Which of 15 crystals of space group P3m1 has a longitudinal speed of sound of 4.04 km/s, within 0.20 km/s? We calculate the longitudinal speed of sound with PET-OMat-S in UPET, one candidate at a time. Our starting point is the mean atomic mass of each candidate, listed below.

```
candidate,mean atomic mass (u)
AlGa2N3,34.7
AlIn5As3N3,72.3
Ti3Cr3Al2C4,33.5
HfMo2CN2,68.4
Cr2W2P3N,72.3
Ta2CrMoN4,70.7
MnZn5O6,39.8
In4As3P,89.4
TaNbVC3,60.1
Al2Cu3Ag,58.7
Al5GaAs3P3,43.5
In3SbAsP,95.4
Ta2CoCuSn2,120.3
Mg2Hg4Te3S3,110.8
SiGe3Sn2,80.6
```

For crystals of space group P3m1, earlier results link a higher mean atomic mass to a lower longitudinal speed of sound in most cases. We let this steer the search.

1. For MnZn5O6, our first candidate, the longitudinal speed of sound is 5.81 km/s.
2. The value is too high. Next comes HfMo2CN2, whose mean atomic mass of 68.4 u is higher, and it gives 6.13 km/s.
3. The value for HfMo2CN2 departs from the target, against expectation. We keep in mind that the mean atomic mass is only a guide, and go on. We need a lower value, so we choose Mg2Hg4Te3S3, with a higher mean atomic mass of 110.8 u. Its result is 3.09 km/s.
4. Joining the last two results with a straight line, we expect the target near a mean atomic mass of 97.5 u. The nearest candidate left is In3SbAsP, with 95.4 u. It yields 3.76 km/s.
5. We fit a straight line to the last two results and read off a mean atomic mass of about 89.0 u. Next is In4As3P, whose mean atomic mass of 89.4 u is closest. It gives 4.05 km/s.

This crystal meets the requirement, and we end the search.